Question: which of 11 crystals of four elements reaches a band gap of 2.363 eV, within 0.100 eV? Candidates are taken one by one and calculated with PBE in PySCF 2.15.1. These values rest on structures relaxed earlier with LDA.

For every candidate the mean atomic mass is known in advance. It is given in the table below.

| candidate | structure | mean atomic mass (u) |
|---|---|---|
| Ba2HfTiO6 | P4mm | 60 |
| BaSrHf2O6 | P4/mmm | 68 |
| Cs2Nb2I3Br3 | Amm2 | 107 |
| Si2Ge2SnC | P3m1 | 55 |
| Cs2LiSbCl6 | P4/mmm | 61 |
| LaDyZnCd | F-43m | 120 |
| RbLiPb2Cl6 | P4/mmm | 72 |
| Ba2TiSnO6 | Fm-3m | 54 |
| Ba6PtSnO2 | P4/mmm | 117 |
| Sr2HfTiO6 | P4mm | 50 |
| SrCaSn2O6 | Imm2 | 46 |

In previous results for crystals of four elements, the band gap is mostly smaller when the mean atomic mass is higher. That trend guides which candidate to try.

For Cs2LiSbCl6, the first candidate, the result is 0.265 eV. The result is too low. We move to a crystal with a lower mean atomic mass, SrCaSn2O6 (46 u), which gives 2.311 eV. The result is within the tolerance. This is the crystal we were searching for.